## Searching over thickness of a film with (110) faces for a target density of states near the Fermi level in Ni2SiGe (Pmm2)

The task is to find the thickness of a film with (110) faces at which Ni2SiGe (Pmm2) has a density of states near the Fermi level of 0.37 states/eV per atom. A result within 0.01 states/eV per atom counts. We use PBEsol in SIESTA. The crystal structures were relaxed beforehand, with PBE. Runs are possible at 4.6, 6.9, 9.1 and 11.4 Å, and at no other setting.

Run one, at 11.4 Å, gives 0.26 states/eV per atom. The first run sat at the edge of the available settings. Its result was too low, so every remaining candidate lies on one side. We try 6.9 Å and get 0.37 states/eV per atom. The result lies within the tolerance. The search is over after two runs.